We want the pressure at which the density of WMoN2 (P-6m2) comes to 12.92 g/cm³, give or take 0.03 g/cm³, and we are finding it with PBEsol in VASP 6.6.1. Runs are only possible at 0, 5, 10 and 20 GPa.

We started at 0 GPa and got 12.76 g/cm³.

Our current value is too low, and pressure raises the density. That tells us which side to search, so the next setting was 10 GPa, giving 13.07 g/cm³.

A straight line through the last two runs reaches the target at about 5.2 GPa. The nearest setting we can use is 5 GPa, which gives 12.92 g/cm³.

This meets the target of 12.92 g/cm³ within the tolerance, and the search is finished.

Here are all the runs so far, in the order they were made.

```
pressure (GPa)  density (g/cm³)
0                         12.76
10                        13.07
5                         12.92
```